This search looks among 14 crystals of space group P3m1 for one with a minimum direct gap of 0.461 eV, within 0.100 eV. Candidates are calculated one by one with r2SCAN+D3(BJ) in VASP. The crystal structures were relaxed beforehand with another method, r2SCAN. The following table lists the candidates with their mean atomic mass, known beforehand.

```
candidate   mean atomic mass (u)
MgZnO2                      30.4
Zn5PbSe6                    84.0
Zn4TeSe2S                   72.4
Zn5PbTe6                   108.3
SiC7                        14.0
Mg6TeSe3S2                  47.9
SiC                         20.0
Zn2TeSe                     84.3
LuMgCuAs2                   82.5
Zn6TeSe3S2                  68.4
Ga2InAs2P                   72.5
LuCdCuAs2                  100.2
Al4SbAs2P                   51.3
ZnCdHgTe3                  126.9
```

For crystals of space group P3m1, earlier results link the mean atomic mass and the minimum direct gap. A higher mean atomic mass mostly means a smaller minimum direct gap. The choice of candidates follows this rule.

Al4SbAs2P is the first candidate. It gives 0.930 eV.

Too high. A crystal with a higher mean atomic mass is next. Zn4TeSe2S has 72.4 u and gives 0.867 eV.

Since the value is too high, we move to a higher mean atomic mass. The candidate is Zn2TeSe (84.3 u), which gives 0.995 eV.

Zn2TeSe does not follow the rule of thumb. Its result lies further from the target, which shows that the mean atomic mass is not all that counts. The search continues. Since the value is too high, we move to a higher mean atomic mass. The candidate is LuCdCuAs2 (100.2 u), which gives 0.784 eV.

The last two results, on a straight line, put the target near 124.5 u in mean atomic mass. The nearest remaining candidate, ZnCdHgTe3 (126.9 u), gives 0.527 eV.

The value fits the target within the tolerance. The search ends after five runs.